## Crystals of three elements screened by mean nearest-neighbour distance

Among 10 crystals of three elements, one is sought whose mean nearest-neighbour distance lies within 0.020 Å of 2.297 Å. Each candidate is calculated in turn with PET-OMAD-S in UPET.

Below is the known mean atomic mass of every candidate.

```
candidate         structure  mean atomic mass (u)
MoPbS4                 Cmmm                 71.90
CsHgBr3    cubic perovskite                114.64
Ga2GeTe4              I-4m2                103.21
CsKS2                 P-62m                 59.03
ZnCd3Se4                 Cm                 89.81
Nb7MoN8                Pmmm                 53.65
Lu3TiN4               Pm-3m                 78.60
NiPtSi2              Pmc2_1                 77.49
CoIrSi4              P4/mmm                 60.58
ZrInN2               P4/mmm                 58.51
```

For crystals of three elements, previous results show that the mean nearest-neighbour distance is mostly larger where the mean atomic mass is higher. The next candidate is chosen with this in mind.

1. Candidate 1: Ga2GeTe4. Result: 2.737 Å.
2. This is too high, so a crystal with a lower mean atomic mass is taken next: MoPbS4, with 71.90 u. It gives 2.425 Å.
3. Joining the two latest results by a straight line places the target near a mean atomic mass of 59.05 u. CsKS2, with 59.03 u, is the nearest remaining candidate and yields 2.696 Å.
4. Against the rule of thumb, CsKS2 lies further from the target than before. The mean atomic mass evidently does not decide the matter alone, and the search goes on. Since the value lies above the target, Nb7MoN8 is chosen for its lower mean atomic mass of 53.65 u. Its result is 2.173 Å.
5. A straight line through the last two results puts the target at a mean atomic mass of about 54.93 u. Of the remaining candidates, ZrInN2 (58.51 u) comes nearest, and it gives 2.294 Å.

The crystal sought has thus been found, and the search is complete.